# Adjustment of pressure to meet a lattice parameter a specification for YbWSnO6 (P4mm)

The task is to locate the pressure at which YbWSnO6 (P4mm) reaches a lattice parameter a of 3.863 Å, with a tolerance of 0.003 Å. Calculations were done with PBEsol in VASP. Only the following settings can be checked: 0, 3, 6 and 9 GPa.

Run 1 was made at 9 GPa and gave 3.810 Å. Current result: too low. It is known that pressure usually shortens the lattice parameters. That points to 3 GPa, which gives 3.844 Å. Drawing a straight line through the last two results puts the target near -0.4 GPa. At 0 GPa, the nearest setting available, the result is 3.862 Å. That is within tolerance of the target, so the search stops here.

The table below gives every run from this memo, in order of execution.

```
pressure (GPa)  a (Å)
9               3.810
3               3.844
0               3.862
```